**A target band gap among sheets that contain gallium**

I wanted one of 11 sheets that contain gallium with a band gap of 1.68 eV, within 0.08 eV. The candidates were calculated one by one with PBEsol in GPAW. Here is the mean nearest-neighbour distance for each candidate, taken from earlier calculations:

```
candidate       mean nearest-neighbour distance (Å)
Ga6Te5Se                                       2.54
AlGa2Sb3S9                                     2.51
Al4GaInSe6                                     2.45
Al5GaSe3S3                                     2.35
GaCl3                                          2.37
Al4Ga2Se5S                                     2.40
Ga2PbTe4                                       2.86
AlGa2Sb3Te9                                    2.84
GaIn2Bi3Te3Se6                                 2.81
GaIn5Te3Se3                                    2.63
AlGa2Sb3Se9                                    2.64
```

Looking at earlier results for sheets that contain gallium, those with a larger mean nearest-neighbour distance tend to have a smaller band gap. I used that to pick candidates. AlGa2Sb3Te9 comes first, at 0.00 eV. Too low means going to a smaller mean nearest-neighbour distance. For Ga6Te5Se (mean nearest-neighbour distance 2.54 Å) the result is 1.63 eV. This one meets the target of 1.68 eV, so the search ends here after two runs.